**A search for a target in-plane stress of VW2MoSi8 (P2/m) by adjusting the biaxial strain in the (010) plane**

Using r2SCAN in VASP, we search for the biaxial strain in the (010) plane that gives VW2MoSi8 (P2/m) an in-plane stress of -5.9 GPa, within 1.0 GPa. The choice is limited to -2, -1, +1 and +2 %, because runs were possible only at these settings.

We start at +1 %, which gives 5.5 GPa. Up to this point the value was too high. It is known that more stretching needs more tensile stress, so the search moved to -1 % and obtained -6.1 GPa. This is within the tolerance, so the search ended after two runs.